## Search over pressure for a target volume per atom in AlB4N5 (Cm)

Calculations with rev-vdW-DF2 in VASP 6.6.1 are used to find the pressure at which the volume per atom of AlB4N5 (Cm) equals 8.641 Å³ to within 0.070 Å³. Only 0, 4, 8 and 12 GPa are available as settings for the runs.

The first run, at 0 GPa, gives 9.249 Å³.

Status: the value is too high. It is known that pressure lowers the volume per atom. Setting 4 GPa lies on the side this indicates, and its result is 8.627 Å³.

This is within tolerance of the target, and the search ends.

Exactly 8.641 Å³ would correspond to about 3.91 GPa, by interpolation between runs.